# Finding the pressure that gives TiH2 (I4/mmm) a chosen volume per atom

For TiH2 (I4/mmm), the question is which pressure gives a volume per atom of 6.492 Å³ within 0.020 Å³. It is answered with PBEsol calculations, run in Quantum ESPRESSO 7.5. Calculations can be run only at the settings 0, 3, 6, 9 and 12 GPa, so the answer has to be taken from among these values.

At 0 GPa, the first run yields 6.955 Å³. Here the value is too high, and pressure lowers the volume per atom. This points to 3 GPa as the next setting, which yields 6.822 Å³. The result approached the target but fell short, so the search continues at 6 GPa, which gives 6.700 Å³. Following a straight line through the last two runs, the target lies near 11.1 GPa. The next run uses 12 GPa, the nearest setting, and gives 6.483 Å³. The target, 6.492 Å³, is reached within the tolerance, so the search ends.